Using Quantum ESPRESSO 7.5 with LDA, we locate the strain along [100] under uniaxial stress at which TiCrCN (P4/mmm) reaches a volume per atom of 8.74 Å³ to within 0.01 Å³. The available settings are limited to -3, -2, -1 and 0 %.

The first run, at 0 %, gives 8.79 Å³.

So far the result is too high. From physics, stretching a crystal usually gives it more volume. This points to −1 %, and the run gives 8.74 Å³.

This lies within the tolerance of the target, and the search ends here.